At which biaxial strain in the (0001) plane does the minimum direct gap of Sc2Ge2Te5 (P-3m1) reach 0.823 eV, within 0.008 eV? Calculations with LDA in Quantum ESPRESSO answer this. The crystal structures had been relaxed with rVV10 before these calculations. The choice is limited to -2.4, -1.2, 0, +1.2 and +2.4 %, since these are the only settings at which runs can be made.

Starting at −2.4 %, the calculation gives 0.855 eV.
The first run used a setting at one end of the available range, and its result was too high. Only settings on one side of it remain, so the next run uses 0 %, which gives 0.824 eV.
This is close enough to the target to fall within the tolerance, and the search finishes with two runs.